## Search for the pressure that yields a specified lattice parameter a in CoNiRuSi6 (I4mm)

Calculations with SevenNet-0, performed in SevenNet, are used to find the pressure that brings the lattice parameter a of CoNiRuSi6 (I4mm) to 3.8005 Å within 0.0040 Å. The set of settings for which runs are possible is limited to 0, 1.5, 3, 4.5 and 6 GPa.

A first run at 0 GPa gives 3.8402 Å. It is known that pressure usually shortens the lattice parameters. With the value so far too high, 1.5 GPa was therefore calculated next, giving 3.8204 Å.

A linear estimate from the last two runs places the target at about 3.0 GPa. The calculation is therefore performed at 3 GPa, the closest available setting, and yields 3.8009 Å. Since the deviation from 3.8005 Å is within the tolerance, this setting was accepted and the search was terminated after three runs.